The task is to find, among 11 crystals of space group R3m, a crystal with a minimum direct gap of 1.16 eV, within 0.09 eV. Candidates are calculated one after another with HSE03 in the unnamed plane-wave code. All structures were first relaxed with PBE, and the calculations were then performed on them. The table below lists the candidates together with their mean atomic mass, which is already known.

\begin{tabular}{lr}
\hline
candidate & mean atomic mass (u) \\
\hline
Mg2ZnGeO4 & 31.33 \\
B4P3N & 18.77 \\
Mg2ZnCdO4 & 36.30 \\
YSc3AlN5 & 32.08 \\
Al2SbAs & 62.66 \\
In2AsP & 83.88 \\
ZnCdO2 & 52.45 \\
Sn4PbTe2S3 & 103.34 \\
Al2In3N5 & 46.85 \\
Al4P3N & 26.86 \\
ZnGaTlO4 & 57.64 \\
\hline
\end{tabular}

For crystals of space group R3m, earlier results indicate that a higher mean atomic mass mostly goes with a smaller minimum direct gap, and the choice of candidates is guided by this.

The calculation for Mg2ZnGeO4, the first candidate, yields 3.02 eV. This is too high, so a crystal with a higher mean atomic mass is chosen next: Sn4PbTe2S3, with a mean atomic mass of 103.34 u. It gives 0.26 eV. A straight line through the last two results puts the target at a mean atomic mass of about 79.86 u. Of the remaining candidates, In2AsP comes nearest (83.88 u), and it gives 0.42 eV. Since the value lies below the target, Al2SbAs follows, with its lower mean atomic mass of 62.66 u. It yields 0.91 eV. According to a straight line through the last two points, the target lies at a mean atomic mass of about 51.83 u. The remaining candidate closest to this is ZnCdO2 (52.45 u), giving 1.17 eV. This crystal is therefore the one that was sought, and the search ends here.